## The minimum direct gap of ZnBeTeSe (Pmm2) and the biaxial strain in the (100) plane needed to hit the target

The question was what biaxial strain in the (100) plane brings the minimum direct gap of ZnBeTeSe (Pmm2) to 1.816 eV, give or take 0.020 eV. I searched for the answer with HSE06@PBE in GPAW. I should mention that the geometries were relaxed beforehand with PBE+D3(BJ). Of all the settings, only 0, +1.2, +2.4 and +3.6 % are open to me for runs.

I began with 0 %, which gave 2.170 eV. The value from my first run was too high, and that run had used the last setting available in that direction. That left one side only, so I tried +1.2 % and got 2.046 eV. A straight line through the last two runs reaches the target at about +3.4 %. The nearest setting I could use was +3.6 %, and it gave 1.806 eV. This meets the target of 1.816 eV within the tolerance, and I ended the search after three runs.